# Which of the gallium-doped crystals reaches the wanted change in volume per atom?

This report follows a search among 9 gallium-doped crystals. The target is a change in volume per atom of 0.680 % within 0.100 %, and we calculate each candidate with PBEsol in VASP. For each candidate, the distance to the site's neighbours is already known from earlier calculations:

```
candidate	crystal structure	defect	mean distance to neighbours (Å)
AlMo3	Pm-3n	Ga-doped, cell of 32 atoms	2.7520
SrYPb6	Fm-3m	Ga-doped, cell of 32 atoms	3.3742
BiSb3	R3m	Ga-doped, cell of 28 atoms	2.9721
CdPt3	Cu3Au type	Ga-doped, cell of 32 atoms	2.7601
Zr2Si	I4/mcm	Ga-doped, cell of 24 atoms	2.7910
ZnO	zinc blende	Ga-doped, cell of 32 atoms	1.8836
Si3Ge2SnN8	C2	Ga-doped, cell of 28 atoms	1.9082
Cd3Hg3SeS5	P3m1	Ga-doped, cell of 36 atoms	2.3296
Sr2MnO4	I4/mmm	Ga-doped, cell of 28 atoms	1.9650
```

The search relies on earlier results for gallium-doped crystals, in which a larger distance to the site's neighbours mostly comes with a smaller change in volume per atom. First we calculate Ga-doped AlMo3 and obtain −0.060 %. We are below the target and move to a smaller distance to the site's neighbours: Ga-doped Cd3Hg3SeS5, at 2.3296 Å, yields −0.647 %. Against the rule of thumb, Ga-doped Cd3Hg3SeS5 takes us further from the target. The distance to the site's neighbours is clearly not all that counts, and we go on. We are below the target and move to a smaller distance to the site's neighbours: Ga-doped ZnO, at 1.8836 Å, yields 0.647 %. Ga-doped ZnO meets the target with 0.647 %, after three runs.